Which of 13 crystals of two elements had a refractive index of 3.38, within 0.04? To find out, we calculated the refractive index of one candidate at a time, using PBE in VASP.

Earlier calculations had given us the band gap for each candidate. The table below lists them.

| candidate | structure | band gap (eV) |
|---|---|---|
| BSb | zinc blende | 0.76 |
| TlCl | Cmcm | 2.64 |
| CO2 | R32 | 5.73 |
| ZnS | wurtzite | 2.08 |
| CsF | rock salt | 5.26 |
| SnO2 | P6_222 | 1.80 |
| BaCl2 | fluorite | 5.43 |
| BaO2 | I4/mmm | 2.34 |
| SiC7 | P-43m | 2.66 |
| GeO2 | P6_322 | 3.10 |
| AlN | zinc blende | 3.31 |
| MgCl2 | rutile | 4.51 |
| Ba2O3 | I4_1md | 2.96 |

Among crystals of two elements, a larger band gap had mostly gone together with a lower refractive index in earlier results. This pattern helped us decide which candidate to try. Our first calculation was for CsF, which gave 1.51. The last value was too low, so we looked for a smaller band gap. With 0.76 eV, BSb fit, and it gave 3.38. Since this matched the target of 3.38 closely enough, we had found the crystal we wanted.